The question addressed here is what share of Ga replaced by In gives Ga2TeS2 (I4_1md) a density of 4.26 g/cm³, to within 0.01 g/cm³. Each step is a calculation with r2SCAN, carried out in the unnamed code. The available settings are limited to 0, 25, 50, 75 and 100 %.

Run 1 is at 50 % and gives 4.29 g/cm³. Being too high, the first result leaves the direction open. A second run at 0 % returns 4.22 g/cm³.

The last two runs, joined by a straight line, point to about 29 %. Taking the nearest available setting, 25 %, gives 4.26 g/cm³. The value is accepted, being within the tolerance, and the search ends.